Solution: choosing among crystals of space group Pmma by Fermi velocity

Problem: which of 13 crystals of space group Pmma has a Fermi velocity of 10.048 ×10⁵ m/s, to within 0.300 ×10⁵ m/s? We calculate the Fermi velocity with PBE in VASP, one candidate at a time.

The volume per atom of every candidate is already known from previous calculations. The values are collected here:

\begin{tabular}{lr}
\hline
candidate & volume per atom (Å³) \\
\hline
TiCu & 14.377 \\
TiAu & 17.095 \\
TiPd & 15.716 \\
AgW & 16.657 \\
ZnPb & 25.280 \\
AgMo & 16.515 \\
NbIr & 16.278 \\
CuRh & 13.284 \\
LiW & 16.099 \\
PtMo & 15.371 \\
MgPb & 26.551 \\
PtW & 15.541 \\
MgZn & 17.947 \\
\hline
\end{tabular}

Earlier results for crystals of space group Pmma show that those with a larger volume per atom mostly have a higher Fermi velocity. We use this to decide which candidate to try next.

1. The first candidate is AgW, and its Fermi velocity comes out as 4.248 ×10⁵ m/s.
2. As the value falls short of the target, the next candidate is chosen with a larger volume per atom. This is MgPb (26.551 Å³), which yields 10.997 ×10⁵ m/s.
3. Drawing a straight line through the last two results, we expect the target at a volume per atom of roughly 25.160 Å³. We take ZnPb (25.280 Å³) and obtain 10.623 ×10⁵ m/s.
4. That is too high, so the next candidate has a smaller volume per atom: MgZn, with 17.947 Å³. It gives 9.843 ×10⁵ m/s.

That makes it the crystal we set out to find.